## Screening crystals that contain sulfur for a given minimum direct gap

The aim is to find, among 8 crystals that contain sulfur, a crystal whose minimum direct gap is 1.772 eV to within 0.040 eV. The minimum direct gap was computed with PBEsol+SOC in GPAW 26.7.0, one candidate at a time. All structures were taken from an earlier relaxation with PBE.

The mean atomic mass of every candidate is known in advance and is listed below.

| candidate | structure | mean atomic mass (u) |
|---|---|---|
| Al2SeS | Pmn2_1 | 41.2 |
| Cd2SeS | Pmn2_1 | 84.0 |
| Mg2SeS | Pmn2_1 | 39.9 |
| In2SeS | Pmn2_1 | 85.2 |
| MgZnSeS | Pmm2 | 50.2 |
| SO3 | R-3c | 20.0 |
| Zn2SeS | Pmn2_1 | 60.4 |
| ZnCdSeS | Pmm2 | 72.2 |

Among crystals that contain sulfur, a higher mean atomic mass mostly goes with a smaller minimum direct gap, according to earlier results. This guides which candidate to try next.

1. A first calculation for Mg2SeS gives 2.486 eV.
2. Since the result is too high, we moved to a higher mean atomic mass and calculated Zn2SeS (60.4 u), obtaining 1.240 eV.
3. A straight line through the last two results puts the target at a mean atomic mass of about 51.6 u. Of the candidates left, MgZnSeS comes nearest (50.2 u), and it gives 1.772 eV.

This crystal therefore meets the requirement, and no further candidates need to be calculated.